Finding the strain along [0001] under uniaxial stress that gives MoN (P6_3mc) the wanted mean nearest-neighbour distance

Using VASP with PBE, I searched for the strain along [0001] under uniaxial stress at which the mean nearest-neighbour distance of MoN (P6_3mc) comes to 2.1578 Å, within 0.0006 Å. The settings we could run are -1, 0, +1 and +2 %. Nothing in between was computed.

Run 1 at 0 % comes out at 2.1502 Å.

The value so far is too low. Since stretching a crystal usually moves its atoms apart, the next run goes to +1 %, which gives 2.1541 Å.

The last two runs, joined by a straight line, hit the target at roughly +1.9 %. +2 % is the nearest setting I can use, and it gives 2.1577 Å.

That is within the tolerance, so the search stops here.